**The biaxial strain in the (0001) plane that gives WSnSeS3 (P3m1) a chosen density**

The task is to find a biaxial strain in the (0001) plane for WSnSeS3 (P3m1). At that biaxial strain in the (0001) plane, the density should be 6.331 g/cm³, within 0.020 g/cm³. Calculations with r2SCAN+D3(BJ) in VASP answer this. The settings at which a calculation may be performed are restricted to -1, 0, +1 and +2 %.

The first run is at 0 %. It gives 6.375 g/cm³.

So far the result was too high. It is known that stretching a crystal usually lowers its density. That pointed to +1 % as the next setting. The run gave 6.276 g/cm³. The available settings cannot reach 6.331 g/cm³. The target lies between the results of the neighbours 0 % and +1 %. Each result is outside the tolerance. The nearer one belongs to 0 %: 6.375 g/cm³. On a straight line, the target would be reached at about +0.4 %.